Our target is a mean nearest-neighbour distance of 2.4560 Å for WSeS (P6_3mc), with a tolerance of 0.0010 Å. The quantity to vary is the biaxial strain in the (0001) plane. Calculations are done with rev-vdW-DF2 in VASP. The calculations are limited to the settings -1, 0, +1 and +2 %.

We begin at 0 %. The result is 2.4620 Å. The value so far is too high. We know that stretching a crystal usually moves its atoms apart. This tells us which side to search. The next setting is -1 %, and it gives 2.4558 Å. The result agrees with the target 2.4560 Å within the tolerance. We stop after two runs. The exact target of 2.4560 Å would correspond, by interpolation, to about -0.97 %.